This search looked among 10 crystals of three elements for one with a formation energy of −2.47 eV/atom, within 0.09 eV/atom, calculating one candidate after another with PBEsol in Quantum ESPRESSO 7.5. For each candidate the mean nearest-neighbour distance was known from earlier calculations, as listed in the following table.

| candidate | structure | mean nearest-neighbour distance (Å) |
|---|---|---|
| BaCuF3 | cubic perovskite | 2.27 |
| Ti4WC5 | R-3m | 2.14 |
| FeNiPt2 | Cmmm | 2.62 |
| NaLi2P | Heusler | 2.69 |
| KCuP | P6_3/mmc | 2.62 |
| HfTi5Sn4 | P4/m | 2.75 |
| V2MnSi | Heusler | 2.50 |
| Na2Si2O5 | I4_1/a | 1.78 |
| HfVN2 | P4/mmm | 2.16 |
| Fe4Ni3Pt | C2/m | 2.49 |

Among crystals of three elements, earlier results had shown that the formation energy was mostly higher where the mean nearest-neighbour distance was larger. The candidates were picked with this in mind.

First, NaLi2P was calculated: −0.56 eV/atom.

The result was too high. Next came HfVN2, with a smaller mean nearest-neighbour distance of 2.16 Å, which gave −1.49 eV/atom.

This was too high, so a crystal with a smaller mean nearest-neighbour distance came next: Na2Si2O5, whose mean nearest-neighbour distance was 1.78 Å. It gave −2.52 eV/atom.

Its result matched −2.47 eV/atom within the tolerance, which made it the crystal looked for.